# The mean nearest-neighbour distance of Mg2ScGa3O8 (Cm) as a function of the biaxial strain in the (001) plane

We want to find the biaxial strain in the (001) plane at which the mean nearest-neighbour distance of Mg2ScGa3O8 (Cm) reaches 1.9566 Å, within 0.0008 Å. To answer this, we run MACE-MPA-0+D3(BJ) calculations in MACE. For this question, results are available only for -1.5, -0.75, 0, +0.75 and +1.5 %.

We start with -1.5 % and obtain 1.9457 Å. We know that stretching a crystal usually moves its atoms apart. With the current value too low, this points to 0 % as the next setting, and the run there gives 1.9529 Å. Fitting a straight line to the last two points, we expect the target at roughly +0.77 %. The closest available choice, +0.75 %, yields 1.9570 Å. With this, the target of 1.9566 Å is met within the tolerance, and we stop.